The strain along [111] under uniaxial stress required for a given minimum direct gap of AlP (zinc blende)

This entry determines the strain along [111] under uniaxial stress at which AlP (zinc blende) attains a minimum direct gap of 3.18 eV, within a tolerance of 0.02 eV. The calculations use LDA and were run in the unnamed code. Calculations can be performed only at the following settings: 0, +1.2, +2.4 and +3.6 %.

The initial run is made at 0 %. It gives 3.23 eV. A value that is too high at the extreme setting used first confines the search to one side. Accordingly, the next run is made at +2.4 % and gives 2.95 eV. With the target between the values found at 0 % and +2.4 %, the search continues at +1.2 %, which gives 3.11 eV. The search ends without a setting that satisfies the tolerance. The closest result, 3.23 eV, belongs to 0 %. The target of 3.18 eV lies between the results for 0 % and +1.2 %, and a straight line between them meets it at about +0.5 %.

All runs discussed in this entry are summarised in the table below, in chronological order.

```
strain (%)  minimum direct gap (eV)
0                              3.23
2.4                            2.95
1.2                            3.11
```